The aim is a crystal with a transverse speed of sound of 1.73 km/s, within 0.02 km/s, chosen from 13 crystals that contain tellurium. Candidates are calculated one by one with r2SCAN+D3(BJ) in the unnamed plane-wave code.

Here is the volume per atom of each candidate, as found in earlier calculations.

```
candidate      structure  volume per atom (Å³)
Te5Se                 C2                33.113
ZrTe2               Pa-3                30.090
TeSe                  C2                30.438
Zn2Hg2TeSe2S         R3m                26.207
PdTe2          CdI2 type                24.343
AsTeS2                P1                29.360
Cd3TeS2            I-4m2                27.930
Zn3Hg3Te2Se3S       P31m                26.762
AgInTe2            I-42d                33.471
Zn3TeS2            I-4m2                21.979
ZrHf2Te2S4          C2/m                26.227
Zn3Hg3TeSe3S2       P31m                25.195
TeSe5                 C2                28.265
```

Within crystals that contain tellurium, earlier results point to a trend: the volume per atom and the transverse speed of sound mostly move in opposite directions. I choose the next candidate with this in mind.

1. The first candidate is AsTeS2. It gives 1.11 km/s.
2. Since the value lies below the target, I choose a crystal with a smaller volume per atom. This is Zn3TeS2 (21.979 Å³), which gives 2.52 km/s.
3. From a linear estimate based on the last two results, the target should lie near a volume per atom of 26.114 Å³. The closest remaining candidate is Zn2Hg2TeSe2S (26.207 Å³). It gives 1.67 km/s.
4. The value falls short, so I look for a smaller volume per atom and pick Zn3Hg3TeSe3S2, at 25.195 Å³. Its result is 1.72 km/s.

This is close enough to the target of 1.73 km/s, so I stop here with this crystal after four runs.